Searching crystals that contain boron for a chosen volume per atom

The question: which of 13 crystals that contain boron has a volume per atom of 14.67 Å³, within 0.40 Å³? The volume per atom is calculated with PBEsol in VASP, for one candidate at a time. The mean atomic mass of each candidate is known in advance. Here it is.

```
candidate            mean atomic mass (u)
MgNi3B (Pm-3m)                         42
AlPd6BBi (P-6)                         98
LaSnB12 (P4/mmm)                       28
AlAuRu3B7 (Pm)                         50
ScB3N4 (Cm)                            17
Al4B3As6N (R3m)                        43
CuBSeS (I2_12_12_1)                    46
NbPb2B (R3m)                          130
InBN2 (P-4m2)                          38
InB3N4 (P-43m)                         25
NaAl2Ag3B2S8 (C2)                      42
Fe6CoNiB8 (Pm)                         34
AlB2As2P (P3m1)                        38
```

In crystals that contain boron, mean atomic mass and volume per atom mostly move together. Those with a higher mean atomic mass tend to have a larger volume per atom. We choose with this in mind.

Start with InBN2. The calculated volume per atom is 9.91 Å³.

A higher mean atomic mass should bring the value up. So we try AlAuRu3B7, at 50 u. The result is 10.05 Å³.

That is too low. So we pick a crystal with a higher mean atomic mass: AlPd6BBi, whose mean atomic mass is 98 u. It gives 14.67 Å³.

That matches 14.67 Å³. The search ends after three runs.